This search determines which of 10 crystals that contain gallium reaches a band gap of 3.912 eV within 0.100 eV. The band gap is obtained with LDA in CP2K 2026.2, for one candidate per run.

Earlier calculations give the following values of volume per atom for the candidates.

| candidate | structure | volume per atom (Å³) |
|---|---|---|
| GaCd2AgS4 | I-42m | 22.39 |
| Al2GaAs2N5 | R3m | 12.57 |
| Sc2GaInN4 | Cmmm | 10.93 |
| AlGa2InSe6 | R3 | 21.67 |
| Al2GaInN4 | P-4m2 | 11.58 |
| GaAlN2 | Pca2_1 | 10.68 |
| AlGa2In3As6 | Cm | 24.84 |
| Ga5InSb5As | Pmm2 | 27.79 |
| ScGaO3 | R3c | 10.36 |
| GaInSb2N4 | Pm | 16.06 |

The choice is guided by earlier results for crystals that contain gallium: in these, the band gap is mostly smaller where the volume per atom is larger. Candidate 1: GaAlN2. Calculated band gap: 3.220 eV. Below target. Selecting a smaller volume per atom: ScGaO3, volume per atom 10.36 Å³, result 3.979 eV. The result agrees with the target of 3.912 eV within the tolerance. This crystal is therefore the one sought, found after two runs.